## Target mean nearest-neighbour distance within a group of crystals that contain tin

Search over 14 crystals that contain tin for a mean nearest-neighbour distance of 2.809 Å, within 0.040 Å. Method: PBE. Program: CP2K 2026.2. One candidate per run. The mean atomic mass of each candidate is already known:

```
candidate     structure  mean atomic mass (u)
ZrSnPb2O6          P4mm                 72.03
Ag3Sn        Cu3Au type                110.58
SnSe2             I-42d                 92.22
CuAg2Sn              Pm                 99.50
HfW2SnN4O4           Cm                 65.41
Sr2SnPbO6          C2/m                 59.71
Si4Ge5Sn             Cm                 59.42
Ba4Ti3SnO12         R3m                 50.18
Ni2AgSn         Heusler                 85.99
AuSn2Sb           P-3m1                139.04
SrHfSnPbO6       P4/mmm                 68.80
GeSnSb4S8            P1                 66.78
SiGeSnO6             P2                 35.05
NbSnO4             P2/c                 45.94
```

The choice follows a trend seen in earlier results for crystals that contain tin. There, a higher mean atomic mass mostly means a larger mean nearest-neighbour distance.

First candidate: SrHfSnPbO6, with 2.237 Å. That is too low. So the next candidate has a higher mean atomic mass: Ag3Sn, with 110.58 u. It gives 3.036 Å. Linear estimate: a mean atomic mass of about 98.71 u. Nearest remaining candidate: CuAg2Sn, with 99.50 u. Result: 2.831 Å. This is the one that was looked for, with the target of 2.809 Å met.